Target: a density of 7.505 g/cm³ for Hf2Ti3O10 (R-3m), within 0.020 g/cm³. Variable: pressure. Method: PBE in CP2K. The available settings are limited to 0, 5, 10 and 15 GPa.

At 0 GPa the result is 7.354 g/cm³.

The value is too low. Since pressure raises the density, the next setting is 5 GPa, which gives 7.497 g/cm³. The target was 7.505 g/cm³. This result is within tolerance, and the search stops here.